There are 10 crystals that contain nitrogen to choose from. We want one with a density of 9.20 g/cm³, give or take 0.20 g/cm³. Each candidate is calculated in turn with PBEsol in VASP. One property is known from the start: the mean atomic mass. The table lists it for every candidate.

```
candidate,structure,mean atomic mass (u)
Y7GaN8,P-6m2,50
Mn2AsN,P-6m2,50
ScAl2InN4,P2/m,34
W2Mo5N7,P-6m2,68
YAl4N5,Immm,27
Zr2HfNbN4,I-4m2,64
Ca3AlN3,P4/mmm,27
Sc3Ta3Ga2N2,Amm2,85
AlIn6BN8,P-42m,52
HfTi3C3N,R3m,47
```

Earlier results give a useful hint, at least for crystals that contain nitrogen. The mean atomic masses and densities mostly move together. So a candidate with a higher mean atomic mass likely has a higher density. We start with Y7GaN8. The result is 5.16 g/cm³. That is too low. So the next crystal should have a higher mean atomic mass. We pick W2Mo5N7, with 68 u. It gives 11.24 g/cm³. Fitting a straight line to the last two results gives a mean atomic mass of about 62 u. So Zr2HfNbN4 is next, at 64 u. Its result is 9.33 g/cm³. That is close enough to 9.20 g/cm³. The search among the crystals ends here.